# WMoSe4 (P-6m2): the biaxial strain in the (0001) plane that gives a chosen density

This search looks for the biaxial strain in the (0001) plane that gives WMoSe4 (P-6m2) a density of 7.886 g/cm³, within 0.030 g/cm³. All runs use GFN1-xTB in tblite 0.8.0. Calculations can be done for 0, +1.5, +3 and +4.5 % and for no other settings.

At 0 %, the first calculation gives 8.520 g/cm³. The value so far is too high. It is known that stretching a crystal usually lowers its density. So the next setting is +3 %. It gives 8.095 g/cm³. By a straight line through the last two results, the target lies near +4.5 %. +4.5 % is the closest setting available. It yields 7.897 g/cm³. This is close enough. The search is complete after three runs.

Here are the runs, in the order in which they were done.

| strain (%) | density (g/cm³) |
|---|---|
| 0 | 8.520 |
| 3 | 8.095 |
| 4.5 | 7.897 |